## Finding the volume per atom that gives P (fcc) a target pressure

This workflow looks for the volume per atom that brings the pressure of P (fcc) to 15 GPa, with a tolerance of 1 GPa. The calculations use LDA in VASP. Calculations are possible at 12.199, 12.753, 13.848, 14.216, 14.416, 14.562 and 15.525 Å³. Settings in between these values are not covered.

The first run, at 14.216 Å³, gives -2 GPa. So far the value is too low. It is known that a smaller volume means a higher pressure, and this points to 12.199 Å³ as the next setting. The run there returns 18 GPa. From the last two runs, a linear estimate puts the target at about 12.50 Å³. The run is made at 12.753 Å³, the nearest available setting, and gives 11 GPa. The search ends without a setting inside the tolerance. Between 12.199 Å³ and 12.753 Å³, two adjacent settings, the result passes through 15 GPa, yet neither run is close enough. The nearer one is 12.199 Å³, giving 18 GPa, and a linear estimate puts the target at roughly 12.44 Å³.